Here the target is a density of 7.88 g/cm³, within 0.10 g/cm³. There are 15 crystals of space group Cm to choose from. We work through them one at a time with LDA in CP2K.

The mean atomic mass of each candidate is known in advance. Here it is.

\begin{tabular}{lr}
\hline
candidate & mean atomic mass (u) \\
\hline
In4I2BrCl & 104 \\
Bi2Sb2Te3Se3 & 128 \\
Al4InSb5 & 83 \\
YAl2Ga2InN6 & 40 \\
Zn2GaIn3O8 & 48 \\
Cd4Pb4SeS7 & 99 \\
AlGaBAs3 & 55 \\
Al5Sb2As2P & 56 \\
GePbSe3 & 103 \\
TiAl4Co2 & 39 \\
Ga2SiGeO7 & 32 \\
MgZnCdO3 & 42 \\
Hg4SeS3 & 122 \\
InSb3Te5Se & 120 \\
Zn2CdO3 & 49 \\
\hline
\end{tabular}

We use a rule from earlier results for crystals of space group Cm. A higher mean atomic mass usually comes with a higher density. This guides the choice.

Start with Ga2SiGeO7. The calculated density is 5.05 g/cm³. The result is below the target. We move to Hg4SeS3, with a higher mean atomic mass of 122 u. Its result is 7.93 g/cm³. This crystal meets the target of 7.88 g/cm³. The search is complete.